This search looks for the strain along [110] under uniaxial stress at which GdB12 (Fm-3m) reaches a mean nearest-neighbour distance of 1.8019 Å, within 0.0008 Å. I ran the calculations with PBEsol in VASP 6.6.1. The available settings are limited to -1, 0, +1 and +2 %, and I have no runs at any other value.

I began with a run at +2 %, which gave 1.8079 Å.

The last value was too high. Because stretching a crystal usually moves its atoms apart, I chose 0 % for the next run, and it gave 1.7995 Å.

A straight line through the last two runs reaches the target at about +0.6 %. The nearest available setting is +1 %, which gave 1.8036 Å.

This search stops without a setting that meets the tolerance. The target of 1.8019 Å falls between the results of the adjacent settings 0 % and +1 %, and neither is close enough. The best available is +1 %, which gave 1.8036 Å. A linear estimate between them places the target at about +0.6 %.